Finding a crystal with a target maximum zone-centre phonon frequency without LO shift among crystals of space group Pm

This search targets a maximum zone-centre phonon frequency without LO shift of 458.2 cm⁻¹ (within 20.0 cm⁻¹) among 12 crystals of space group Pm. I calculate candidates one by one with PET-OMAD-S in UPET. For guidance, the table below gives the known mean atomic mass of each candidate.

```
candidate    mean atomic mass (u)
Zn2Pb6Se5S3                   117
AlGa7As5P3                     61
Ti5Pt3Si8                      66
ZnCd3Se4                       90
Ga5InSb2As4                    84
Ga5InAs4N2                     66
Mg3CdTe2Se2                    75
Mg6Te3Se2S                     60
AuB3P3                         46
Si5GeP8                        33
Al2Ga2SbN3                     45
Si5Sn3                         62
```

Among crystals of space group Pm, a higher mean atomic mass has mostly gone with a lower maximum zone-centre phonon frequency without LO shift in earlier results, and I rely on this to choose among the candidates.

The first candidate is Al2Ga2SbN3, for which I obtain 771.7 cm⁻¹.

The result exceeds the target. I therefore choose Ga5InSb2As4, whose mean atomic mass is higher at 84 u, and obtain 244.6 cm⁻¹.

With the result below the target, I move to Si5Sn3, whose mean atomic mass of 62 u is lower. The calculation gives 461.7 cm⁻¹.

This crystal is the one sought, as its value is close enough to 458.2 cm⁻¹ to meet the tolerance.